**Value of the volume per atom for a chosen pressure in As (bcc)**

At which volume per atom does the pressure of As (bcc) reach 0 GPa, within 1 GPa? RPBE calculations in the unnamed code answer this. Calculations are available only at the following settings: 17.096, 17.873, 18.651, 19.428 and 20.982 Å³.

The first run, at 18.651 Å³, gives 3 GPa.

The value so far is too high. Since a smaller volume means a higher pressure, the next run uses 19.428 Å³, which gives 0 GPa.

The value falls inside the tolerance around the target, 0 GPa, and the search ends.